Which of 9 crystals that contain carbon has a density of 3.626 g/cm³, within 0.300 g/cm³? Candidates are calculated one at a time, using PBEsol in GPAW.

Each candidate's mean atomic mass is listed below. No calculation is needed for it.

| candidate | mean atomic mass (u) |
|---|---|
| NbWC (P3m1) | 96.25 |
| CaZnC2O6 (R-3) | 22.55 |
| Ti4AlGaC2 (P-3m1) | 39.02 |
| Hf2Nb3CN4 (Immm) | 70.37 |
| CuAgB2C2 (P-3m1) | 36.18 |
| MgAlB2C2 (Pmm2) | 16.15 |
| Ti4CN2 (I-4m2) | 33.07 |
| TaMoC2 (Imm2) | 75.23 |
| Ti4WCN4 (P3m1) | 44.33 |

Earlier results for crystals that contain carbon show a trend. Those with a higher mean atomic mass mostly have a higher density. This guides the choice.

First up: Hf2Nb3CN4, with a calculated density of 10.621 g/cm³. The result is too high. Next is MgAlB2C2, with a lower mean atomic mass (16.15 u). It gives 2.544 g/cm³. Linear estimate for the mean atomic mass: about 23.41 u. Nearest remaining candidate: CaZnC2O6, at 22.55 u. Result: 3.514 g/cm³. This is the crystal sought. The search ends.